The question is at which strain along [001] under uniaxial stress the transverse strain of GeSnO4 (Cmmm) reaches -0.50 %, within 0.10 %, and PBEsol calculations in GPAW are used to find it. Keep in mind that the available settings are limited to -3, -1.5, +1.5 and +3 %.

A first calculation at +3 % comes out at -1.02 %. Because a crystal that is stretched in one direction usually shrinks across it, a result that is too low points toward +1.5 %. Running that setting gives -0.52 %. That is within the tolerance of the target, so the search stops here.